Searching films with (110) faces for a given electron affinity

Exercise: which of 14 films with (110) faces has an electron affinity of 1.911 eV, within 0.100 eV? The electron affinity is calculated with PBE+D3(BJ) in VASP, one candidate at a time. Structures: relaxed with PBEsol before the calculations reported here.

From earlier calculations, the candidates have the following values of band gap.

```
candidate,crystal structure,film,band gap (eV)
Cu5Br2Cl3(110),–,"9 Å, Br at the surface",1.1
GaCuSe2(110),I-42d,7.9 Å,1.1
Na3Ag2I5(110),–,"11 Å, Ag at the surface",1.8
CdSe(110),zinc blende,6.5 Å,1.5
BP(110),zinc blende,9.6 Å,0.5
LaH3(110),Fm-3m,11.7 Å,0.7
SiC(110),zinc blende,"4.6 Å, H-capped",2.7
C(110),diamond,"16.4 Å, H-capped",2.0
KHS(110),P2_1/m,9.5 Å,3.2
GaAs(110),zinc blende,16.1 Å,0.9
In2AsN(110),–,"9 Å, N at the surface",0.2
KF(110),rock salt,7.5 Å,4.7
MgZnO2(110),P4/mmm,10.6 Å,1.3
Cu5Cl3F2(110),–,"9 Å, F at the surface",0.7
```

Earlier results for films with (110) faces show that a larger band gap mostly goes with a smaller electron affinity. This guides the choice.

1. The search begins with GaCuSe2(110), giving 3.998 eV.
2. To bring the value down, we choose a larger band gap. KHS(110) has 3.2 eV and gives 1.364 eV.
3. Linear estimate from the last two results: a band gap of about 2.8 eV. The closest remaining candidate is SiC(110), at 2.7 eV. It gives 2.551 eV.

Solution. To reach 1.911 eV, the wanted crystal would need a band gap between 2.7 eV and 3.2 eV, as follows from the results and the search rule. No untried candidate falls in this interval, and the search closes here. The closest value obtained was 1.364 eV, for KHS(110).